## Controlling the density of LiNbO3 (C2/m) through the strain along [010] under uniaxial stress

We searched for the strain along [010] under uniaxial stress that brought the density of LiNbO3 (C2/m) to 4.05 g/cm³, within 0.01 g/cm³, using PBEsol calculations performed with Quantum ESPRESSO 7.5. The grid of settings comprised -1.6, -0.8, 0, +0.8 and +1.6 % only.

A first calculation was made at -0.8 % and gave 4.13 g/cm³.

The run so far had given a value that was too high. The next setting, 0 %, was taken on the side indicated because stretching a crystal usually lowers its density. It yielded 4.11 g/cm³.

According to a linear estimate based on the last two runs, the target lay at about +2.40 %. The next run was therefore made at +1.6 %, giving 4.05 g/cm³.

The result met the target of 4.05 g/cm³ within the tolerance, so no further runs were made.